Here is how I looked for the biaxial strain in the (001) plane that brings the volume per atom of TiNbMoSi6 (P2) to 14.46 Å³, within 0.03 Å³. All runs used r2SCAN in VASP. Keep in mind that the calculations can only be done at 0, +0.75, +1.5 and +2.25 %.

The run at 0 % came first, with 13.94 Å³. With the current value too low, and given that stretching a crystal usually gives it more volume, the sensible next step was +0.75 %. It produced 14.11 Å³.

From a linear estimate through the last two runs, the target should be at about +2.29 %. At +2.25 %, the nearest available setting, the result was 14.45 Å³. That was close enough, so the search ended after three runs.